# Adjusting the pressure to reach a set volume per atom in MgGeO3 (R-3)

The pressure at which the volume per atom of MgGeO3 (R-3) attains 8.97 Å³, within 0.03 Å³, was located by means of LDA calculations in Quantum ESPRESSO. Runs are available at 0, 4, 8 and 12 GPa and at no other settings.

An initial calculation at 0 GPa returned 9.51 Å³.

The value obtained so far was too high. Since pressure lowers the volume per atom, the next run used 4 GPa, which gave 9.31 Å³.

A straight line through the last two points reaches the target at about 10.8 GPa. The nearest available setting is 12 GPa, which gave 8.99 Å³.

The result is within the tolerance, and no further runs were needed. In total the search took three runs.